The task is to find, among 11 crystals that contain tin, one with a Young's modulus of 151.87 GPa, within 4.00 GPa. Candidates are calculated one after another with PET-OMat-S in UPET.

Earlier calculations provide the mean nearest-neighbour distance of all candidates, listed here.

```json
[
  {"candidate": "MgScGaSnN4 (Pm)", "mean nearest-neighbour distance (Å)": 2.0360},
  {"candidate": "CoCuAuSn (P3m1)", "mean nearest-neighbour distance (Å)": 2.5328},
  {"candidate": "Ni3Sn3Sb (Cm)", "mean nearest-neighbour distance (Å)": 2.5994},
  {"candidate": "CdSn3Te4 (Pm-3m)", "mean nearest-neighbour distance (Å)": 3.1687},
  {"candidate": "La2MnSnO6 (C2/m)", "mean nearest-neighbour distance (Å)": 2.1470},
  {"candidate": "MgSnTeSe (R3m)", "mean nearest-neighbour distance (Å)": 2.9231},
  {"candidate": "V4GeSn3 (P2/m)", "mean nearest-neighbour distance (Å)": 2.5859},
  {"candidate": "CdSnS2 (R-3m)", "mean nearest-neighbour distance (Å)": 2.8128},
  {"candidate": "InNi2Sn (Heusler)", "mean nearest-neighbour distance (Å)": 2.7364},
  {"candidate": "Si4GeSnPbC5 (Cm)", "mean nearest-neighbour distance (Å)": 1.9888},
  {"candidate": "Zr2TiSnS8 (C2/m)", "mean nearest-neighbour distance (Å)": 2.5120}
]
```

Earlier results for crystals that contain tin show that those with a larger mean nearest-neighbour distance mostly have a lower Young's modulus, and we use this to guide the choice. We start with CdSnS2, which gives 59.51 GPa. This is too low, so we move to a crystal with a smaller mean nearest-neighbour distance: La2MnSnO6, with 2.1470 Å. It gives 121.81 GPa. Because the last result is too low, the next choice is Si4GeSnPbC5, a crystal with a smaller mean nearest-neighbour distance (1.9888 Å). It gives 233.67 GPa. We next take MgScGaSnN4, whose mean nearest-neighbour distance of 2.0360 Å is closest to the linear estimate of 2.1045 Å from the last two results. It gives 153.59 GPa. With this result inside the tolerance, the search stops here, after four runs.